## Searching phosphorus-doped crystals for a given maximum gap near the Fermi level

Among 13 phosphorus-doped crystals, I look for one with a maximum gap near the Fermi level of 1.9 eV, allowing 0.1 eV either way. Each candidate is calculated separately with GFN1-xTB in tblite.

Earlier calculations give the change in volume per atom of each candidate, listed in the table below.

| candidate | crystal structure | defect | change in volume (%) |
|---|---|---|---|
| WS2 | P6_3/mmc | P-doped, +2% biaxial strain in the (0001) plane, cell of 24 atoms | -1.6 |
| W2SeS3 | Pmm2 | P-doped, cell of 24 atoms | -1.7 |
| SiGe5C6 | P31m | P-doped, cell of 36 atoms | 4.5 |
| AlB5N6 | Cm | P-doped, cell of 48 atoms | 3.5 |
| SiC | P6_3mc | P-doped, +1.2% biaxial strain in the (0001) plane, cell of 32 atoms | -0.3 |
| GeC7 | P-43m | P-doped, cell of 64 atoms | -0.4 |
| WMoSe4 | Pmma | P-doped, cell of 24 atoms | -1.6 |
| Ge | P4_32_12 | P-doped, cell of 24 atoms | -0.2 |
| WSeS | P3m1 | P-doped, cell of 48 atoms | -0.6 |
| WSe2 | P6_3/mmc | P-doped, cell of 24 atoms | -1.7 |
| Si3Ge6Sn | Cm | P-doped, cell of 30 atoms | -0.8 |
| Si4Ge5Sn | Imm2 | P-doped, cell of 30 atoms | -1.7 |
| Si4SnC5 | I-4m2 | P-doped, cell of 50 atoms | 2.0 |

Earlier results for phosphorus-doped crystals show that those with a larger change in volume per atom mostly have a larger maximum gap near the Fermi level. I use this to guide my choice. My first calculation is for P-doped WS2, and it gives 0.9 eV. To bring the value up, I go to a crystal with a larger change in volume per atom: P-doped Ge (-0.2 %). It gives 0.4 eV. Contrary to the rule of thumb, P-doped Ge takes the value further from the target. Evidently the change in volume per atom does not decide everything, and I continue. Since the value is too low, I choose a crystal with a larger change in volume per atom, namely P-doped Si4SnC5 at 2.0 %. Its result is 1.8 eV. So this is the crystal the search was after, and I stop here.